### YOs2 (P6_3/mmc): mean nearest-neighbour distance against biaxial strain in the (0001) plane

For YOs2 (P6_3/mmc), the mean nearest-neighbour distance is to be brought to 2.737 Å within 0.004 Å by choosing the biaxial strain in the (0001) plane. Runs use PBEsol in SIESTA 5.4.2. Runs are possible only at -4.5, -3, -1.5 and 0 %.

Starting at −3 %, the value comes out at 2.707 Å.
0 % is tried next because the value so far is too low and stretching a crystal usually moves its atoms apart. The result is 2.761 Å.
A straight line through the two latest points meets the target at roughly −1.3 %. Next is −1.5 %, the nearest available, giving 2.736 Å.
This is close enough, and the search ends.